## Screening films with (010) faces for a given electron affinity

The goal is a crystal with an electron affinity of 4.093 eV. A deviation of up to 0.070 eV is accepted. There are 8 films with (010) faces to choose from. We calculate them one by one with HSE06 in VASP 6.6.1. The geometries come from an earlier relaxation with r2SCAN.

The band gap of each candidate is known from earlier calculations. The values are listed below.

| candidate | crystal structure | film | band gap (eV) |
|---|---|---|---|
| Al3Sb2As(010) | Imm2 | 12.7 Å | 1.3 |
| Sc4InN5(010) | Immm | 4.5 Å | 2.2 |
| Al4Sb2AsP(010) | Cm | 8.3 Å | 1.6 |
| OsP2(010) | Pnnm | 8.8 Å | 0.7 |
| ZnCu2GeSe2S2(010) | Pmn2_1 | 13.2 Å | 1.8 |
| In3SbAsP(010) | Cm | 6.5 Å | 1.0 |
| HfGeN2O(010) | Cc | 12.3 Å | 3.0 |
| GaIn2Sb3(010) | Imm2 | 20.3 Å | 0.8 |

Earlier work on films with (010) faces shows a trend. A larger band gap mostly comes with a smaller electron affinity. The next candidate is chosen with this in mind.

The first candidate is Sc4InN5(010). Its electron affinity comes out at 2.197 eV.

This lies below the target. We therefore try OsP2(010), whose band gap is smaller, at 0.7 eV. Its result is 4.974 eV.

A linear estimate from the last two results points to a band gap near 1.2 eV. The closest remaining candidate is Al3Sb2As(010) (1.3 eV). Its result is 4.002 eV.

The last two results define a straight line. It meets the target at a band gap of about 1.2 eV. In3SbAsP(010), at 1.0 eV, is nearest among those left. It yields 4.227 eV.

The search ended without a match. The results so far and the search rule place the wanted crystal at a band gap between 1.0 eV and 1.3 eV. No untried candidate falls in that range. The closest result was that of Al3Sb2As(010), at 4.002 eV.